For Ga4AsP3 (Amm2), the share of Ga replaced by Al required for a lattice parameter b of 7.7675 Å within 0.0020 Å is located by successive PBEsol runs in VASP 6.6.1. Calculations are available only at the following settings: 0, 25, 50, 75 and 100 %.

At 75 %, the initial calculation yields 7.8023 Å.

The value exceeds the target, and the direction of change is not yet known. A run at 50 % gives 7.7940 Å.

The step went the right way but fell short. A run further on, at 25 %, yields 7.7804 Å.

A straight line through the last two runs reaches the target at about 1 %. The nearest available setting, 0 %, gives 7.7667 Å.

As this is within tolerance of the target value, no further runs are needed.